What biaxial strain in the (100) plane gives TiTaV2C4 (P2/c) the volume per atom we are after

Calculations with PET-OMAD-S, run in UPET, are used to find the biaxial strain in the (100) plane that brings the volume per atom of TiTaV2C4 (P2/c) to 9.48 Å³, allowing 0.02 Å³ either way. The calculations can only be run at a fixed set of settings, however: -1.5, -0.75, 0, +0.75 and +1.5 %.

We begin at 0 %, which yields 9.58 Å³. So far the value is too high. Since stretching a crystal usually gives it more volume, the next setting to try is -0.75 %, which gives 9.49 Å³. This falls within the tolerance of the target, and the search ends after two runs.